For MgBe3Ge4P8 (C2), the question was at which biaxial strain in the (001) plane its band gap would equal 1.173 eV, within 0.010 eV. It was answered with r2SCAN calculations run in VASP. No runs were possible at settings other than -2.25, -1.5, -0.75 and 0 %.

The starting point was -0.75 %, where the value came out as 1.231 eV. The result lay above the target, and a second point was needed to find the direction. At 0 % the value was 1.268 eV.

From the last two runs, a linear estimate placed the target near -1.93 %. The closest setting that could be used was -2.25 %, where the value was 1.049 eV. The target was enclosed by the results at -2.25 % and -0.75 %, and -1.5 %, lying between them, came next. The value there was 1.172 eV. The result matched the target of 1.173 eV within the tolerance, and no further runs were made.